## Finding the strain along [0001] under uniaxial stress that gives B3Sb2N5 (R3m) a chosen volume per atom

At which strain along [0001] under uniaxial stress does the volume per atom of B3Sb2N5 (R3m) come to 9.619 Å³, within 0.020 Å³? The following runs with PBEsol in VASP settle this. In this workflow the setting can take the values -2, -1, 0, +1 and +2 % and nothing in between.

We start at -2 % and obtain 9.278 Å³. The next run uses 0 %. It was chosen because the value so far is too low and because stretching a crystal usually gives it more volume. The result is 9.443 Å³.

The linear estimate from the last two runs is about +2.1 %, so the next run is at +2 %, the nearest available setting. It gives 9.625 Å³. Since this is close enough to 9.619 Å³, within the tolerance, no further runs are needed. The search took three runs in total.